Setting the volume per atom of CoNiC2O6 (R-3) by way of the biaxial strain in the (10-10) plane

The aim is to find the biaxial strain in the (10-10) plane at which CoNiC2O6 (R-3) has a volume per atom of 9.37 Å³, to within 0.02 Å³. The runs use PET-OMat-S in UPET. The available settings are -1.6, -0.8, 0, +0.8 and +1.6 %, and no others.

We start at 0 % and get 9.52 Å³. So far the result is too high. We know that stretching a crystal usually gives it more volume. That points to −1.6 %, which gives 9.31 Å³. The last two runs, joined by a straight line, point to about −1.14 %. So the next run is at −0.8 %, the nearest setting available, and it gives 9.41 Å³. The search ends without a match. The target of 9.37 Å³ falls between the results for −1.6 % and −0.8 %, two neighbouring settings, and neither result is close enough. −0.8 % comes nearest with 9.41 Å³. Interpolating linearly puts the target at about −1.12 %.